**Which of the crystals that contain gold has the maximum zone-centre phonon frequency without LO shift we want?**

Using PBEsol in VASP 6.6.1, I calculate the maximum zone-centre phonon frequency without LO shift of 10 crystals that contain gold one by one until one comes to 156 cm⁻¹, within 10 cm⁻¹. Here is the mean nearest-neighbour distance of each candidate, as known from previous calculations.

```
candidate,structure,mean nearest-neighbour distance (Å)
InAu2Sb,Pmmn,2.7899
InAuS2,R-3m,2.3525
CdAu3,Cu3Au type,2.9161
Au3N,ReO3 type,2.1199
Au2Sn,I4/mmm,2.8177
NiAu4,Im-3m,2.4631
YAuSO,P3m1,2.1701
InCuAu2,I4/mmm,2.8248
HfAlAu2,Heusler,2.8284
MnAu2Sn,Heusler,2.8560
```

To pick candidates, I rely on what earlier results show for crystals that contain gold: those with a larger mean nearest-neighbour distance mostly have a lower maximum zone-centre phonon frequency without LO shift.

1. I start with HfAlAu2. The calculation gives 199 cm⁻¹.
2. Since the value is too high, I move to CdAu3, whose mean nearest-neighbour distance is larger at 2.9161 Å. The result is 148 cm⁻¹.

That fits 156 cm⁻¹ within the tolerance, and the search ends after two runs.